Which of 11 crystals that contain indium has a bulk modulus of 46.30 GPa, within 3.00 GPa? We calculated the bulk modulus with PET-OMAD-S in UPET 0.3.1, one candidate at a time.

The following table gives the formation energy of the candidates, taken from earlier calculations.

```
candidate,structure,formation energy (eV/atom)
AlIn3Sb3As,Amm2,-0.0934
GaInB2N4,I-4,-0.5546
AlGaIn4As2P4,Cm,-0.2679
Al2GaIn2As3P2,Pm,-0.3224
In6Sb5P,P-3m1,0.0088
AlIn5As6,Cm,-0.2318
Al8In2Sb5P5,Cm,-0.2510
AlIn4Sb4As,R3m,-0.0916
ScIn5N6,Cm,-0.3039
InAu2Bi3,P4/mmm,0.0357
InP,zinc blende,-0.2037
```

For crystals that contain indium, earlier results indicate that the bulk modulus is mostly lower where the formation energy is higher. The search made use of this relation. The search started with InP, whose bulk modulus comes out as 63.42 GPa. Since the result is too high, AlIn4Sb4As, whose formation energy is higher at -0.0916 eV/atom, was calculated next, giving 46.74 GPa. The result lies within the tolerance, and this crystal is therefore the one sought.